The aim of this part was to find the pressure at which the product of resistivity and mean free path of Pt (fcc) reached 3.386 ×10⁻¹⁶ Ω m², within 0.008 ×10⁻¹⁶ Ω m². To answer this, calculations were run with PBE in Elk. The crystal structures used here had been relaxed beforehand with PBEsol. We were able to run the calculations at 0, 5, 10 and 20 GPa and at no other settings.

A first run was made at 0 GPa. It gave 3.483 ×10⁻¹⁶ Ω m². Since the first run had been at the end of the available settings and its value was too high, the remaining candidates all lay on one side. Running 5 GPa next gave 3.434 ×10⁻¹⁶ Ω m².

The last two runs, joined by a straight line, pointed to about 9.9 GPa. Since the nearest available setting was 10 GPa, the run was made there. It gave 3.389 ×10⁻¹⁶ Ω m². At 10 GPa the value was 3.389 ×10⁻¹⁶ Ω m², which met the target. The search took three runs.